### Results of the Young's modulus search over crystals that contain arsenic

Here is the search for a Young's modulus of 38 GPa, within 5 GPa, among 15 crystals that contain arsenic. Each candidate was calculated in turn with SevenNet-0 in SevenNet. Here is the volume per atom for each candidate, taken from earlier calculations:

| candidate | volume per atom (Å³) |
|---|---|
| TaNbAsP (Pm) | 17.0 |
| AlGaInAs3 (Cm) | 25.5 |
| Al6SbAsP4 (Cm) | 22.4 |
| AlAs (zinc blende) | 23.5 |
| In4As3P (Amm2) | 28.7 |
| GaIn3As2P2 (Fmm2) | 26.3 |
| Al4As3P (Cm) | 22.8 |
| PtAs2 (Pa-3) | 18.5 |
| ZnSnSbAs (I2_12_12_1) | 29.2 |
| Al3Ga2As2P3 (Cm) | 21.8 |
| Tl2Ag2AsCl (Pmn2_1) | 28.6 |
| Ta2AsP (Imm2) | 16.9 |
| ZrCoAs (half-Heusler) | 16.9 |
| AlGa5As6 (Cm) | 23.7 |
| Al2Ga3InAs2N4 (Cm) | 15.3 |

To choose, I relied on what earlier results show for crystals that contain arsenic: where the volume per atom is larger, the Young's modulus is mostly lower.

First up was PtAs2, with a result of 74 GPa.

With the result too high, Al4As3P came next because of its larger volume per atom (22.8 Å³). It gave 95 GPa.

For Al4As3P the result went the opposite way from what the volume per atom suggested, so the volume per atom is not the only factor. Since the result was too high, I moved to a crystal with a larger volume per atom, ZnSnSbAs (29.2 Å³), and got 35 GPa.

Since this is within the tolerance, this crystal is the answer, found after three runs.